## Screening of crystals that contain tellurium for a given Fermi velocity

Among 11 crystals that contain tellurium, one with a Fermi velocity of 3.42 ×10⁵ m/s (tolerance 0.20 ×10⁵ m/s) is sought. Candidates are calculated one by one using PBEsol in GPAW. Table of mean nearest-neighbour distances for all candidates, taken from earlier calculations:

| candidate | mean nearest-neighbour distance (Å) |
|---|---|
| YTe (rock salt) | 3.036 |
| InTe (CsCl type) | 3.267 |
| Cd2TeSe (P4/mmm) | 2.902 |
| GaAuTeSe (R3m) | 2.508 |
| ZnCoTe2 (R-3m) | 2.642 |
| BeCdTeSe (R3m) | 2.627 |
| CrCuTeSe (P3m1) | 2.630 |
| VTeF2 (P4/mmm) | 2.092 |
| NiCuTe2 (R-3m) | 2.623 |
| ZrTe (zinc blende) | 2.778 |
| InCuTeS (R3m) | 2.423 |

For crystals that contain tellurium, earlier results link a larger mean nearest-neighbour distance to a mostly higher Fermi velocity. The next candidate is chosen on that basis.

Starting with BeCdTeSe, the calculated Fermi velocity is 5.64 ×10⁵ m/s. This is too high, so a crystal with a smaller mean nearest-neighbour distance is next: InCuTeS, with 2.423 Å. It gives 3.51 ×10⁵ m/s. The value agrees with 3.42 ×10⁵ m/s within tolerance, which identifies this crystal as the one being searched for.